The question is which pressure gives MgCoAu (Amm2) a maximum atomic spin moment of 1.511 μB, allowing a deviation of 0.007 μB. I answer it with the unnamed code, at the PBE level. I can only run calculations at the following settings: 0, 2.5, 5 and 10 GPa.

At 0 GPa the result is 1.655 μB. The first run used a setting at one end of the available range, and its result was too high. Only the settings on one side of it are left, so I run 2.5 GPa next. It gives 1.616 μB. On a straight line through the last two runs the target lies at about 9.2 GPa, so I go to 10 GPa, the nearest setting on offer. It gives 1.511 μB. With this value inside the tolerance, the search is complete after three runs.